We want to find the strain along [001] under uniaxial stress at which BaLaGaO4 (I4mm) has a transverse strain of -0.4 %, give or take 0.1 %. The runs use MACE-MPA-0+D3(BJ) in MACE 0.3.16. Only the following settings are available for runs: -3, -1.5, +1.5 and +3 %.

At -1.5 %, the first calculation comes out at 0.5 %.
So far the value is too high, and a crystal that is stretched in one direction usually shrinks across it. That points to +3 % as the next setting, and it gives -0.8 %.
From the last two runs, a linear estimate lands at about +1.6 %. The closest setting we have is +1.5 %. There the value is -0.4 %.
At +1.5 % we reach -0.4 %, so the target is met. In all, three runs were needed.